### Locating a crystal with a specified minimum direct gap among crystals that contain gallium

Which of the 8 crystals that contain gallium has a minimum direct gap of 1.63 eV, to within 0.05 eV? The minimum direct gap is calculated for one candidate at a time with r2SCAN+D3(BJ) in GPAW.

The candidates and their volume per atom, as found in earlier calculations, are as follows.

\begin{tabular}{lrr}
\hline
candidate & structure & volume per atom (Å³) \\
\hline
GaIn3S4 & Pm & 24.93 \\
GaInTe2 & P3m1 & 32.82 \\
Al2GaP3 & Cc & 20.32 \\
AlGaSbAs & Pmm2 & 25.52 \\
Ga4SeS3 & P3m1 & 22.34 \\
GaInTe2 & P6\_3mc & 32.89 \\
GaInS2 & R3m & 23.74 \\
Ga3As2P & Imm2 & 21.78 \\
\hline
\end{tabular}

Earlier results for crystals that contain gallium show that those with a larger volume per atom mostly have a smaller minimum direct gap, and this guides the choice of the next candidate.

The calculation for GaIn3S4, the first candidate, yields a minimum direct gap of 1.31 eV. Too low. The next choice is Ga4SeS3, whose volume per atom of 22.34 Å³ is smaller, and it yields 1.97 eV. A linear estimate from the last two results suggests a volume per atom of roughly 23.67 Å³. The nearest remaining candidate is GaInS2, at 23.74 Å³, which yields 1.48 eV. The search ends here without a match. On the basis of the results so far and the rule guiding the search, the wanted crystal should have a volume per atom between 22.34 Å³ and 23.74 Å³, but none of the candidates not yet calculated falls in that range. The closest result was that of GaInS2, at 1.48 eV.